Among 14 crystals of two elements, which reaches a maximum zone-centre phonon frequency without LO shift of 488.1 cm⁻¹ to within 30.0 cm⁻¹? Calculations with SevenNet at the SevenNet-0 level, one crystal at a time, decide it.

The table lists the mean nearest-neighbour distance of each candidate, taken from earlier calculations.

| candidate | structure | mean nearest-neighbour distance (Å) |
|---|---|---|
| CaPb3 | Cu3Au type | 3.50 |
| Cr3Fe4 | C2/m | 2.42 |
| HfTe | WC type | 2.92 |
| ThLa | CsCl type | 3.52 |
| TiCo3 | Cu3Au type | 2.55 |
| NiMo | P4/mmm | 2.58 |
| FeCo4 | C2/m | 2.47 |
| Co4B3 | C2/c | 1.99 |
| LaC2 | I4/mmm | 1.74 |
| NiMo | WC type | 2.65 |
| Ga2Pt | antifluorite | 2.60 |
| NaBr | rock salt | 3.02 |
| MgO | P6_3/mmc | 2.03 |
| ThS2 | Pnma | 2.85 |

Earlier results show that, for crystals of two elements, the maximum zone-centre phonon frequency without LO shift is mostly lower when the mean nearest-neighbour distance is larger. This guides which candidate comes next.

We start with NiMo (WC type), which gives 226.4 cm⁻¹. Since the value is too low, we pick FeCo4 with its smaller mean nearest-neighbour distance (2.47 Å) and obtain 244.2 cm⁻¹. Too low. Next is MgO, with the smaller mean nearest-neighbour distance of 2.03 Å, giving 504.1 cm⁻¹. This lies close enough to the target of 488.1 cm⁻¹, which makes this crystal the answer.